Among 11 crystals of three elements, the one with an effective hole mass of 0.8 mₑ is to be found, to within 0.1 mₑ. The candidates are calculated one at a time in SIESTA 5.4.2 with vdW-DF-C09. The minimum direct gap of each candidate is known from earlier calculations and is listed in the following table.

```
candidate	structure	minimum direct gap (eV)
PbTiO3	cubic perovskite	1.7
Cs2BrF	P4/mbm	4.4
Ta3VS10	Pm	0.7
ZrHf2S6	C2/m	0.9
AlGaSe5	I-4	1.7
Al2TeSe	R3m	1.3
ScGaO3	R3c	3.7
Cs2ClF	P4/mbm	5.2
Ga2TeSe	P6_3mc	0.3
CaGe4S5	I4/mmm	0.3
Cs2IF	P4/mbm	3.4
```

Among crystals of three elements, a larger minimum direct gap has mostly been found together with a larger effective hole mass in earlier results. The search is guided by this rule.

1. To begin with, the effective hole mass of Cs2BrF is calculated. It is 1.0 mₑ.
2. The result lies above the target. For this reason ScGaO3 is taken next, as its minimum direct gap is smaller (3.7 eV). A value of 2.0 mₑ is obtained.
3. The rule of thumb does not hold for ScGaO3: its result has moved away from the target. Other factors besides minimum direct gap must play a part, and the search is continued. A smaller minimum direct gap should bring the value down, so Ga2TeSe is chosen, with 0.3 eV. Its result is 0.1 mₑ.
4. The result lies below the target. For this reason PbTiO3 is taken next, as its minimum direct gap is larger (1.7 eV). A value of 0.4 mₑ is obtained.
5. If a straight line is drawn through the last two results, the target is expected at a minimum direct gap of about 3.6 eV. The closest candidate left is Cs2IF (3.4 eV), for which 0.7 mₑ is obtained.

With this crystal the target is reached, so no further candidates need to be calculated.